Which of 10 crystals of space group I4/mcm has a maximum zone-centre phonon frequency without LO shift of 142 cm⁻¹, within 9 cm⁻¹? To find out, the maximum zone-centre phonon frequency without LO shift is calculated with r2SCAN in GPAW 26.7.0 for one candidate at a time. The known values of the mean atomic mass for all candidates are collected in the table below.

```
candidate  mean atomic mass (u)
NaInTe2                   98.25
InTlSe2                  119.29
NaGaS2                    39.21
TlSe                     141.68
KCuH3                     21.13
NaGaSe2                   62.66
TlTe                     165.99
NaGaTe2                   86.98
LiInTe2                   94.24
InTlTe2                  143.60
```

Earlier results for crystals of space group I4/mcm show that those with a higher mean atomic mass mostly have a lower maximum zone-centre phonon frequency without LO shift. We use this to guide the choice among the candidates.

1. The search opens with InTlTe2, which gives 187 cm⁻¹.
2. To bring the value down, the next candidate is TlTe, with a higher mean atomic mass, namely 165.99 u. Its result is 148 cm⁻¹.

This crystal therefore meets the target of 142 cm⁻¹ within the tolerance, and the search ends after two runs.